For ZnTe (wurtzite), the lattice parameter c is to be brought to 6.9676 Å within 0.0100 Å by choosing the pressure. Runs use Stillinger-Weber in LAMMPS. The available settings are 0, 2, 4 and 6 GPa, and no others.

First run at 0 GPa: the result is 7.0454 Å. The value so far is too high. Since pressure usually shortens the lattice parameters, the next setting is 4 GPa, on the side this points to. It gives 6.8947 Å. The last two runs, joined by a straight line, point to about 2.1 GPa. The run is made at 2 GPa, the nearest setting, and gives 6.9607 Å. This is close enough, and the search ends.

The runs so far, listed in the order in which they were carried out.

```
pressure (GPa),c (Å)
0,7.0454
4,6.8947
2,6.9607
```